**Which of the films that contain tungsten has the target surface energy?**

Which of 13 films that contain tungsten has a surface energy of 3.22 J/m², within 0.10 J/m²? We calculate the surface energy one candidate at a time with PBEsol in VASP. From earlier calculations, the mean nearest-neighbour distance is already known for every candidate:

| candidate | crystal structure | film | mean nearest-neighbour distance (Å) |
|---|---|---|---|
| YWN3(001) | C2/c | 8.7 Å | 1.92 |
| TaW6(10-10) | R-3 | 3.4 Å | 2.52 |
| NbW3(010) | Cmmm | 9.0 Å | 2.70 |
| TiW(100) | Cmmm | 11.0 Å | 2.65 |
| IrWO4(001) | P2_1/c | 10.4 Å | 1.89 |
| TiWN2(11-20) | P-6m2 | 4.3 Å | 2.03 |
| NiW(110) | P4/mmm | 7.5 Å | 2.52 |
| NbWMo(11-20) | P3m1 | 11.2 Å | 2.68 |
| MgWO4(001) | P2/c | 9.9 Å | 1.85 |
| WP(10-10) | wurtzite | 10.4 Å | 2.38 |
| WSnTe2S2(110) | Imm2 | 5.4 Å | 2.49 |
| NbW(010) | Cmme | 4.5 Å | 2.65 |
| WMoN2(11-20) | P3m1 | 4.4 Å | 1.96 |

To pick the next candidate, it helps that in earlier results for films that contain tungsten, those with a larger mean nearest-neighbour distance mostly had a higher surface energy.

First up is MgWO4(001), with a surface energy of 1.23 J/m². That is too low, so a crystal with a larger mean nearest-neighbour distance is next: WP(10-10), whose mean nearest-neighbour distance is 2.38 Å. It gives -0.12 J/m². The result for WP(10-10) moved away from the target, against the rule of thumb, so the mean nearest-neighbour distance is clearly not all that counts. We carry on with the search. To bring the value up, we take NbWMo(11-20), which has a larger mean nearest-neighbour distance (2.68 Å). This gives 3.08 J/m². From a straight line through the last two results, the target lies at a mean nearest-neighbour distance of about 2.69 Å. The best match left is NbW3(010), with 2.70 Å, and it gives 3.28 J/m². That fits the target of 3.22 J/m², so this crystal is the answer.